This memo sets out a search among 16 crystals of space group P312 for a mean nearest-neighbour distance of 1.846 Å within 0.040 Å, calculating one candidate at a time with PBE in VASP 6.6.1.

Known values of mean atomic mass for the candidates are as follows.

| candidate | mean atomic mass (u) |
|---|---|
| Mn3Zn2CdTe6 | 97.8 |
| MnCdTe2 | 105.6 |
| LiNiIO6 | 32.1 |
| NaCaLaCl6 | 46.1 |
| SrNbAsO6 | 39.0 |
| TaPbAsO6 | 62.1 |
| BaLiGaF6 | 36.4 |
| TaAl10W | 52.9 |
| LuTiSO6 | 39.0 |
| LiNiClO6 | 21.9 |
| Al7Ir3WMo | 87.1 |
| Al7Rh3WMo | 64.8 |
| LaZrTaO6 | 56.3 |
| ScTiSO6 | 24.5 |
| LaHfTaO6 | 66.0 |
| Al10WMo | 45.8 |

Among crystals of space group P312, a higher mean atomic mass has generally gone with a larger mean nearest-neighbour distance in earlier results, and the search is steered accordingly. The first candidate is LaZrTaO6, with a mean nearest-neighbour distance of 2.071 Å. Since the value is too high, the search moves to a lower mean atomic mass and takes Al10WMo (45.8 u), which yields 2.754 Å. Contrary to the rule of thumb, Al10WMo took the value further from the target, which shows that more than the mean atomic mass is involved. Being too high, this points towards a lower mean atomic mass. The candidate LiNiClO6, with a mean atomic mass of 21.9 u, gives 1.768 Å. The straight line through the two latest results meets the target at a mean atomic mass of about 23.8 u. Among the remaining crystals ScTiSO6, with 24.5 u, is closest, and its result is 1.835 Å. This crystal meets the requirement, and no further candidates need checking.